Na3TaNb2O9 (P-3m1): adjusting pressure to reach a given mean nearest-neighbour distance

The task in this entry is to find the pressure at which the mean nearest-neighbour distance of Na3TaNb2O9 (P-3m1) comes to 2.1334 Å, with a tolerance of 0.0020 Å. I use PBE in VASP. The available settings are limited to 0, 5, 10 and 15 GPa. No other settings can be run.

A first calculation at 0 GPa yields 2.1503 Å. I next try 5 GPa, because the current value is too high and pressure usually brings the atoms closer together. The run gives 2.1321 Å. This result lies close enough to 2.1334 Å, and the search ends after two runs.